## Finding the right biaxial strain in the (001) plane for a chosen volume per atom in CuSe (P4/nmm)

We look for the biaxial strain in the (001) plane that gives CuSe (P4/nmm) a volume per atom of 18.34 Å³, within 0.02 Å³. Each run is a PBE+D3(BJ) calculation in VASP. Runs were possible at a fixed set of settings only. These were 0, +0.8, +1.6 and +2.4 %.

A first calculation at 0 % gives 18.01 Å³. The search tries +1.6 % next and gets 18.33 Å³. The reason for this choice is simple. The value was too low, and stretching a crystal usually gives it more volume. That meets the target of 18.34 Å³, so the search is over.